Task: find the biaxial strain in the (001) plane that brings the density of CdTe (rock salt) to 7.249 g/cm³ (tolerance 0.020 g/cm³). Method: r2SCAN, program: GPAW 26.7.0. The set of settings for which results can be obtained is limited to -4.5, -3, -1.5 and 0 %.

At −3 %, the first run yields 7.374 g/cm³. With the value too high, the next setting is chosen on the side indicated by physics: stretching a crystal usually lowers its density. This gives −1.5 %, with the result 7.257 g/cm³. The result lies within the tolerance, and the search stops here, after two runs.